## A worked example: the volume per atom of TiVWGe6 (P2) as a function of the strain along [010] under uniaxial stress

In this example, the question is at which strain along [010] under uniaxial stress the volume per atom of TiVWGe6 (P2) reaches 15.280 Å³, within 0.010 Å³. To answer it, we run calculations with MACE-MPA-0 in MACE. For this question, the allowed settings are -2.4, -1.2, 0, +1.2 and +2.4 %. A run at any other setting is not possible.

At 0 %, the first run comes out at 15.343 Å³.

So far the value is too high. Since stretching a crystal usually gives it more volume, the next setting should lie on the side this points to, so we try −2.4 %. It gives 15.225 Å³.

From the last two runs, a linear estimate puts the target at roughly −1.3 %. We take −1.2 %, the nearest available setting, and obtain 15.279 Å³.

Here the search is complete: −1.2 % gives 15.279 Å³, which meets the target. In total, three runs were needed.